The aim here is to find the biaxial strain in the (001) plane for which GaNi2Cu2Ag3 (Pmmm) has a volume per atom of 13.94 Å³, within 0.02 Å³, using PBE calculations in Quantum ESPRESSO 7.5. Runs are limited to -3, -2, -1 and 0 %, and no intermediate settings are available.

The initial calculation at 0 % yields 14.16 Å³. So far the value is too high. It is known that stretching a crystal usually gives it more volume. The search therefore moves to -2 %, which gives 14.00 Å³. A straight line through the last two runs reaches the target at about -2.8 %. The nearest available setting is -3 %, which gives 13.91 Å³. Between the neighbouring settings -3 % and -2 % the result passes the target of 13.94 Å³, but neither of them falls within the tolerance. Of the two, -3 % comes closest, with 13.91 Å³. Interpolating linearly, the target would be reached at about -2.7 %.